One candidate at a time, the elastic constant C44 of 12 crystals that contain carbon is calculated with MACE-MPA-0 in MACE 0.3.16 until one comes to 63.7 GPa within 7.0 GPa. The formation energy of each candidate, from earlier calculations, is listed below.

```
candidate   structure  formation energy (eV/atom)
Nb6AlSiC4       P-6m2                      -0.571
Ge2SnC            R3m                       0.435
VMnC2           P-6m2                      -0.062
ZnCS3            R-3c                       0.018
Si7GeSnC7        P3m1                       0.051
ZrTaC            P3m1                      -0.588
Zr2HfCN2         P3m1                      -1.528
ZrNb5CN5         P4mm                      -1.024
Ti5SiC6          P31m                      -0.397
Ti3Nb2C2N3        R3m                      -1.173
Ti4ZnPbC2       P-6m2                      -0.591
Zr3Ta4C7          R3m                      -0.775
```

Among crystals that contain carbon, a higher formation energy has mostly gone with a lower elastic constant C44 in earlier results. The choice follows this. The search starts with Ti3Nb2C2N3, which gives 185.6 GPa. That is too high. The next candidate has a higher formation energy: Ti5SiC6 (-0.397 eV/atom), which gives 121.7 GPa. A straight line through the last two results puts the target at a formation energy of about 0.307 eV/atom. Of those left, Ge2SnC comes nearest (0.435 eV/atom) and gives 29.8 GPa. A linear estimate from the last two results places the target near a formation energy of 0.128 eV/atom. The closest remaining candidate is Si7GeSnC7, at 0.051 eV/atom, which gives 68.1 GPa. That matches the target of 63.7 GPa within the tolerance, so this is the crystal looked for, found after four runs.